**Strain along [11-20] under uniaxial stress needed for a chosen transverse strain in La2O3 (P-3m1)**

The question is which strain along [11-20] under uniaxial stress gives La2O3 (P-3m1) a transverse strain of 0.716 %, within 0.100 %. It was answered by calculations with r2SCAN in the unnamed code. Bear in mind that we can only look at -3, -1.5, +1.5 and +3 %, since those are the settings for which runs can be done here.

Starting from +3 %, the first result is -1.154 %. The value so far is too low. Since a crystal that is stretched in one direction usually shrinks across it, the next setting to try is -1.5 %, which gives 0.681 %. The search is finished: the result lies within the tolerance, reached in two runs.